The question was at which biaxial strain in the (111) plane the mean nearest-neighbour distance of InP (zinc blende) comes to 2.522 Å, within 0.001 Å. We answered it with PBEsol calculations in Quantum ESPRESSO. Only the settings -1.5, -0.75, 0, +0.75 and +1.5 % can be computed.

We started at +1.5 % and obtained 2.548 Å.

So far the result is too high. It is known that stretching a crystal usually moves its atoms apart. The search therefore moves to +0.75 %. There the value is 2.546 Å.

Since the last step moved toward the target without reaching it, we went on to 0 %. This gave 2.543 Å.

The last change moved toward the target but fell short. A run further on, at -0.75 %, gave 2.533 Å.

The last two runs define a straight line that meets the target at roughly -1.57 %. The nearest setting we could use was -1.5 %, and it gave 2.522 Å.

This meets the tolerance. In total, the search required five runs.

The runs described in this section are listed below in the order of execution.

```
strain (%)  mean nearest-neighbour distance (Å)
1.5                                       2.548
0.75                                      2.546
0                                         2.543
-0.75                                     2.533
-1.5                                      2.522
```